**Screening of zirconium-doped crystals for a chosen maximum gap near the Fermi level**

I searched 9 zirconium-doped crystals for a maximum gap near the Fermi level of 0.521 eV within 0.020 eV. The maximum gap near the Fermi level of each candidate was computed individually with PBE+D3(BJ) in VASP. The table below lists the change in volume per atom of each candidate, taken from earlier calculations.

```json
[
  {"candidate": "HfSe2", "crystal structure": "CdI2 type", "defect": "Zr-doped, cell of 27 atoms", "change in volume (%)": 0.07},
  {"candidate": "KNbCl6", "crystal structure": "P2_1", "defect": "Zr-doped, cell of 32 atoms", "change in volume (%)": 0.60},
  {"candidate": "Hf3SeS5", "crystal structure": "P3m1", "defect": "Zr-doped, cell of 36 atoms", "change in volume (%)": 0.07},
  {"candidate": "HfSnSeS3", "crystal structure": "P3m1", "defect": "Zr-doped, cell of 24 atoms", "change in volume (%)": 0.08},
  {"candidate": "HfIN", "crystal structure": "R-3m", "defect": "Zr-doped, cell of 24 atoms", "change in volume (%)": 0.28},
  {"candidate": "HfSnS4", "crystal structure": "P-3m1", "defect": "Zr-doped, cell of 24 atoms", "change in volume (%)": 0.11},
  {"candidate": "Bi3SbTe6", "crystal structure": "Cm", "defect": "Zr-doped, cell of 30 atoms", "change in volume (%)": -1.01},
  {"candidate": "HfSeS", "crystal structure": "P3m1", "defect": "Zr-doped, cell of 27 atoms", "change in volume (%)": 0.12},
  {"candidate": "Bi2Sb2Te3Se3", "crystal structure": "R3m", "defect": "Zr-doped, cell of 30 atoms", "change in volume (%)": -0.76}
]
```

Earlier results for zirconium-doped crystals show that those with a larger change in volume per atom mostly have a larger maximum gap near the Fermi level, and I used this to guide the choice.

1. A first calculation for Zr-doped Hf3SeS5 gave 0.423 eV.
2. This is too low, so I turned to a crystal with a larger change in volume per atom: Zr-doped HfSeS, whose change in volume per atom is 0.12 %. It gave 0.519 eV.

Its value matches the target of 0.521 eV within the tolerance, so this is the crystal I was looking for.